**Locating the strain along [100] under uniaxial stress at which TiAl (P4/nmm) attains a given volume per atom**

The aim was to find the strain along [100] under uniaxial stress for which TiAl (P4/nmm) has a volume per atom of 16.716 Å³, to a tolerance of 0.006 Å³. Calculations were carried out with MEAM in LAMMPS 22 Jul 2025. Runs are available at -1.5, -1, -0.5 and 0 % and at no other settings.

An initial calculation at 0 % returned 16.839 Å³. The next setting, -0.5 %, was selected on physical grounds: the value so far was too high, and stretching a crystal usually gives it more volume. This run gave 16.799 Å³. From a linear estimate through the last two runs, the target should be reached at roughly -1.54 %. At -1.5 %, the closest accessible setting, the value was 16.717 Å³. The result is within the tolerance, and no further runs were needed. In total the search took three runs.